Target: a mean nearest-neighbour distance of 2.1231 Å for SrTi2PbO6 (P4/mmm), within 0.0006 Å, reached by adjusting the biaxial strain in the (001) plane. Each run is a PET-MAD-S 1.6 calculation in UPET. Runs are restricted to the settings 0, +0.75, +1.5 and +2.25 %.

The first run is made at +2.25 %. Result: 2.1269 Å.

So far the result is too high. It is known that stretching a crystal usually moves its atoms apart. The next setting was therefore +1.5 %, which gave 2.1235 Å.

This is within the tolerance of the target, and the search ends.